# Band gap of Ga8Se7S (P3m1) as a function of biaxial strain in the (0001) plane

At which biaxial strain in the (0001) plane does the band gap of Ga8Se7S (P3m1) come to 0.92 eV, within 0.02 eV? Calculations with PBE+D3(BJ), performed in VASP 6.6.1, are used to answer this. Calculations are available only at the following settings: -1, -0.5, 0, +0.5 and +1 %.

The first run, at 0 %, gives 0.81 eV. With the value too low and only one run available, the correct direction is unknown. A run at +0.5 % gives 0.70 eV. The linear estimate based on the last two runs is approximately -0.50 %. The closest setting that can be used is -0.5 %, and it yields 0.92 eV. The result agrees with the target of 0.92 eV within the tolerance, so no further runs are needed.